Calculations with PBE, carried out in VASP for one candidate after another, are used to find which of 11 crystals that contain zinc has a formation energy of -0.490 eV/atom within 0.040 eV/atom.

Each candidate's mean atomic mass is known beforehand and appears in the table below.

| candidate | mean atomic mass (u) |
|---|---|
| ZnSnO2 (R-3m) | 54.0 |
| Zn3Hg2O5 (R3m) | 67.7 |
| Mg2ZnS3 (P-3m1) | 35.0 |
| Li2MnZnO4 (P-6m2) | 24.8 |
| MgZn5Te6 (Cm) | 93.1 |
| Mg2ZnCdTe2Se2 (Cmm2) | 79.9 |
| LaZn2Al2 (P-3m1) | 64.7 |
| ZnO (zinc blende) | 40.7 |
| MgZn3TeS3 (Amm2) | 55.5 |
| Zn6Te5S (Cm) | 88.5 |
| CaZnSe2 (P3m1) | 65.8 |

Previous results for crystals that contain zinc indicate that a higher mean atomic mass mostly comes with a higher formation energy. Candidates are chosen with this in mind. We begin with Li2MnZnO4, which gives -1.657 eV/atom. The result lies below the target. The next candidate therefore has a higher mean atomic mass, namely Mg2ZnCdTe2Se2 at 79.9 u, and gives -0.787 eV/atom. Since the value falls short of the target, the search moves to MgZn5Te6, whose mean atomic mass of 93.1 u is higher. Its result is -0.520 eV/atom. That matches the target of -0.490 eV/atom within the tolerance, so this is the crystal that was looked for.